For CaGa2P2 (P6_3/mmc), we search for the pressure that gives a lattice parameter a of 3.775 Å within 0.002 Å. The calculations use PET-OMAD-S in UPET 0.3.1. Calculations are possible at 0, 1, 2 and 3 GPa and at no intermediate or further settings.

Our first run uses 2 GPa and returns 3.790 Å. The value so far is too high. Since pressure usually shortens the lattice parameters, the next run moves to 3 GPa, which gives 3.774 Å. This lies within the tolerance of the target, so the search ends. For exactly 3.775 Å, interpolation between the runs suggests about 2.94 GPa.